### Finding the biaxial strain in the (0001) plane that gives MgTe (wurtzite) a chosen density

The target is a density of 3.779 g/cm³ for MgTe (wurtzite), within 0.010 g/cm³, and the variable to adjust is the biaxial strain in the (0001) plane. Each run was a calculation with PBEsol in VASP. The calculations were limited to the settings -4.5, -3, -1.5 and 0 %. Any answer therefore refers to one of these values rather than to a point in between.

A first run was made at -4.5 %, and the result is 3.978 g/cm³. It is known that stretching a crystal usually lowers its density. As the result up to this point was too high, this pointed towards -1.5 %, which gave 3.838 g/cm³.

The last two runs, joined by a straight line, point to about -0.2 %. At 0 %, the closest setting to that, the value is 3.775 g/cm³. As this falls within the tolerance, no further runs were needed.

A summary of each run, in the sequence in which they were made, is given in the table below.

```
strain (%),density (g/cm³)
-4.5,3.978
-1.5,3.838
0,3.775
```